At what biaxial strain in the (100) plane does the mean nearest-neighbour distance of NiPtIr2Si4 (Pm) reach 2.402 Å within 0.002 Å? Runs with PBEsol in VASP settle this. Calculations are available only at -1.2, 0, +1.2 and +2.4 %, so the answer must be chosen from these settings.

In the first run, at 0 %, the value obtained is 2.379 Å. The value so far is too low. Since stretching a crystal usually moves its atoms apart, the next run uses +1.2 %, which gives 2.390 Å. A straight line through the last two runs reaches the target near +2.5 %. The nearest available setting, +2.4 %, gives 2.401 Å. This meets the target of 2.402 Å within the tolerance, and no further runs are needed.